Calculations with PBE0@PBE in GPAW were run one candidate at a time to find which of 9 single layers had an ionisation energy of 6.58 eV, within 0.10 eV. The crystal structures had been relaxed beforehand with rVV10.

We started from the band gap of the candidates, which earlier calculations had already provided, as given below.

| candidate | band gap (eV) |
|---|---|
| Bi4Se3S3 | 2.289 |
| WTe2 | 2.193 |
| InBiI2Br4 | 3.790 |
| GeS | 3.082 |
| Ge3SnI8 | 3.297 |
| MoTe2 | 2.209 |
| SnS2 | 2.996 |
| WMoTe4 | 2.159 |
| Ge2BrN | 2.238 |

Earlier results for single layers showed that those with a larger band gap mostly had a higher ionisation energy, and this guided the choice of candidates.

1. The first candidate was InBiI2Br4, whose ionisation energy came out at 7.76 eV.
2. That was too high, so a crystal with a smaller band gap came next: GeS, whose band gap was 3.082 eV. It gave 5.76 eV.
3. The last two results, joined by a straight line, suggested a band gap of about 3.372 eV. The next run was therefore for Ge3SnI8, at 3.297 eV, and gave 6.51 eV.

This was the crystal we had been looking for, and the search ended there.